For KNaTa2S6 (P4/mmm), the aim is a mean nearest-neighbour distance of 2.58 Å within 0.01 Å, reached by varying the pressure. The runs use r2SCAN+D3(BJ) in the unnamed code. Calculations are available only at the settings 0, 2, 4 and 8 GPa.

A first calculation at 0 GPa yields 2.60 Å. Physical reasoning fixes the next step. The present value is too high, and pressure usually brings the atoms closer together, so the search continues with 4 GPa, giving 2.56 Å. A linear estimate from the last two results places the target near 2.0 GPa. The closest setting available, 2 GPa, yields 2.58 Å. The result therefore matches the target of 2.58 Å within the tolerance, and no further runs are needed.

All runs described above appear in the table below, in the order of their execution.

| pressure (GPa) | mean nearest-neighbour distance (Å) |
|---|---|
| 0 | 2.60 |
| 4 | 2.56 |
| 2 | 2.58 |